The question is which share of Si replaced by Al gives SiGe2 (C2/m) a lattice parameter b of 3.9633 Å, allowing 0.0005 Å. It is settled by PBEsol calculations in GPAW. Of all possible settings, only 0, 8.33, 12.5 and 25 % are covered by calculations.

The first run, at 12.5 %, gives 3.9682 Å. This is too high. A single run does not show which way to go, so a second run is made at 8.33 %. It gives 3.9644 Å.

The last step went the right way but not far enough, so the next run goes further, to 0 %. It gives 3.9632 Å. That result meets the target of 3.9633 Å within the tolerance, so no further runs are needed. An exact value of 3.9633 Å corresponds, by interpolation, to about 0.69 %.